Using UPET at the PET-MAD-S 1.6 level, I search for the strain along [111] under uniaxial stress that brings the transverse strain of Cs2SiF6 (Fm-3m) to −0.381 %, with a tolerance of 0.060 %. For this question I was limited to -2, -1, +1 and +2 %.

My first run, at −2 %, gives 0.634 %. At this point my result was too high. It is known that a crystal that is stretched in one direction usually shrinks across it, so the next setting I chose was +1 %, and it yielded −0.342 %. This matches the target of −0.381 % within the tolerance, so I stopped the search after two runs.